The task is to find, among 14 crystals of space group I4/mmm, one whose elastic constant C13 equals 136 GPa within 6 GPa. Each candidate is calculated in turn with SevenNet at the SevenNet-l3i5 level. The table below lists the candidates together with their formation energy, as obtained in earlier calculations.

| candidate | formation energy (eV/atom) |
|---|---|
| Cr2Ga | -0.087 |
| Ni2IrSi6 | -0.425 |
| CoIrRu2 | 0.062 |
| YSc2AlN4 | -1.565 |
| HfTi2C3 | -0.874 |
| TaNb2C3 | -0.564 |
| Cs2RbCl3 | -1.988 |
| BaSrAs | -0.826 |
| TiTa2Mo2C5 | -0.426 |
| Mg3In2O5F2 | -1.933 |
| LiZn2Tl | -0.030 |
| Sr2SiO4 | -2.783 |
| Sr2AgO4 | -1.564 |
| BaYAs | -0.672 |

The choice is guided by earlier results for crystals of space group I4/mmm, in which the elastic constant C13 is mostly higher where the formation energy is higher. For TiTa2Mo2C5, the first candidate, an elastic constant C13 of 158 GPa is calculated. Since the result is too high, a lower formation energy is required. The candidate BaYAs (-0.672 eV/atom) gives 29 GPa. The value falls short of the target. Next, TaNb2C3 is chosen for its higher formation energy (-0.564 eV/atom), and 133 GPa is obtained. The target, 136 GPa, is met by this crystal, which is therefore the one sought.